Search for the biaxial strain in the (010) plane that gives LuScTa2Se8 (Cm) a target band gap

At which biaxial strain in the (010) plane does LuScTa2Se8 (Cm) have a band gap of 0.83 eV? A deviation of up to 0.02 eV is accepted. The search uses PBE calculations run in CP2K 2026.2. Calculations can be performed at -3, -1.5, 0, +1.5 and +3 % and at no other setting.

A first run at 0 % gives 0.67 eV.
This value is too low. One run does not show which way to go. A second run is therefore made at -1.5 %. It gives 0.53 eV.
The last two results define a straight line. It meets the target near +1.7 %. The next run is at +1.5 %, the nearest available setting, and gives 0.78 eV.
The last step went the right way but not far enough. The next run is at +3 %, further on. It gives 0.83 eV.
The target of 0.83 eV is met within the tolerance. The search stops here.